Adjusting biaxial strain in the (001) plane to set the mean nearest-neighbour distance of NbCu3Se4 (P-43m)

The question is at which biaxial strain in the (001) plane the mean nearest-neighbour distance of NbCu3Se4 (P-43m) equals 2.4265 Å, to within 0.0020 Å. It is answered by MS2 calculations carried out in GPAW. Runs are available only at the following settings: -4.5, -3, -1.5 and 0 %.

The initial calculation at 0 % yields 2.4380 Å. Because stretching a crystal usually moves its atoms apart, and the value obtained so far is too high, the search moves to -3 %. This run gives 2.4158 Å. A straight line through the last two runs reaches the target at about -1.6 %. The nearest available setting is -1.5 %, which gives 2.4264 Å. The result agrees with the target of 2.4265 Å within the tolerance. The search is complete after three runs.